## Identifying a crystal with a prescribed density among crystals with the zinc-blende structure

The goal was to identify which of 9 crystals with the zinc-blende structure has a density of 6.673 g/cm³ to within 0.100 g/cm³. For this purpose, the density was calculated with RPBE+D3(BJ) in VASP 6.6.1, one candidate after another.

The known values of the mean atomic mass for the candidates are collected in the following table.

| candidate | mean atomic mass (u) |
|---|---|
| CuI | 95 |
| InP | 73 |
| GaN | 42 |
| CdS | 72 |
| HgTe | 164 |
| CdTe | 120 |
| AlAs | 51 |
| AlN | 20 |
| BN | 12 |

Earlier results for crystals with the zinc-blende structure link a higher mean atomic mass to a higher density in most cases, and this tendency served as a guide in choosing among them. The search started with CdS, whose density comes out as 5.113 g/cm³. The value falls short of the target, and we therefore selected CuI, whose mean atomic mass of 95 u is higher. Its calculation gives 6.686 g/cm³. With agreement within the tolerance, this crystal is the one sought, found after two runs.